Which of these 8 films that contain aluminium has an electron affinity of 1.729 eV, within 0.100 eV? Each candidate is calculated in turn, with PBEsol in SIESTA. A relaxation with r2SCAN preceded these calculations.

Below is the band gap for each candidate, taken from earlier calculations.

```
candidate         crystal structure    film  band gap (eV)
Sc2AlN3(001)                 I4/mmm   6.5 Å           0.65
AlN(110)                zinc blende  12.4 Å           2.79
K2NaAlF6(110)                 Fm-3m   8.6 Å           5.66
AlInSbP(11-20)                  R3m   6.4 Å           0.42
AlGa3InP5(11-20)                R3m   5.9 Å           0.52
Al2CO(11-20)                  P-6m2   6.9 Å           2.37
AlGaIn2P4(010)                   Cm   4.0 Å           1.97
Sc2AlIn3N6(010)                C2/m   9.6 Å           0.44
```

Earlier data on films that contain aluminium help here. Those with a larger band gap tend to have a smaller electron affinity. So the band gap points to the next candidate.

Start with AlGa3InP5(11-20). Result: 4.901 eV. The last result is too high. So a crystal with a larger band gap is next: K2NaAlF6(110), with 5.66 eV. It gives 1.704 eV. That is close enough to 1.729 eV. This crystal is the answer.